Goal: one of 8 crystals of the NiAs type with a Young's modulus of 127.96 GPa, within 3.00 GPa. Candidates are calculated singly with PBEsol in the unnamed code.

Earlier calculations provide the volume per atom for all candidates, as follows.

| candidate | volume per atom (Å³) |
|---|---|
| AuSn | 22.6 |
| AlP | 15.9 |
| PtAs | 17.6 |
| InAu | 21.9 |
| ThBi | 33.9 |
| PtBi | 22.6 |
| PtSn | 20.0 |
| PtSb | 20.6 |

Earlier results for crystals of the NiAs type show that those with a larger volume per atom mostly have a smaller value of Young's modulus. I use this to choose the next candidate.

I start with PtSb, which gives 97.11 GPa. Below the target. A crystal with a smaller volume per atom comes next, AlP with 15.9 Å³, giving 129.84 GPa. With this crystal the search is complete after two runs.